Among 10 crystals of space group I4_1md, the task is to identify a crystal whose longitudinal speed of sound equals 4.5 km/s within 0.1 km/s. Each candidate in turn is calculated with PET-OMat-S in UPET.

The mean nearest-neighbour distance of each candidate, known from earlier calculations, is listed in the table below.

```
candidate  mean nearest-neighbour distance (Å)
Al2TeS2                                   2.35
HfNbCN                                    2.24
ZrNbCN                                    2.24
TiNbCN                                    2.15
TaP                                       2.53
YRhAs                                     2.64
TaNbO4                                    2.02
ScTaO4                                    2.00
MoSnO4                                    2.05
WMoC                                      2.06
```

For crystals of space group I4_1md, it is known from earlier results that the mean nearest-neighbour distance and the longitudinal speed of sound mostly move in opposite directions: those with a larger mean nearest-neighbour distance tend to have a lower longitudinal speed of sound. This served as a guide in choosing.

1. The first candidate is ScTaO4, and its longitudinal speed of sound comes out as 6.9 km/s.
2. Since the result lies above the target, the next candidate should have a larger mean nearest-neighbour distance. This is HfNbCN, with 2.24 Å, and its calculation gives 6.6 km/s.
3. As this is above the target, the next candidate is TaP, whose mean nearest-neighbour distance of 2.53 Å is larger. Its calculation yields 5.7 km/s.
4. With the result too high, YRhAs is chosen next for its larger mean nearest-neighbour distance of 2.64 Å. It gives 4.5 km/s.

The result agrees with the target of 4.5 km/s within the tolerance, and the search among the crystals ends here.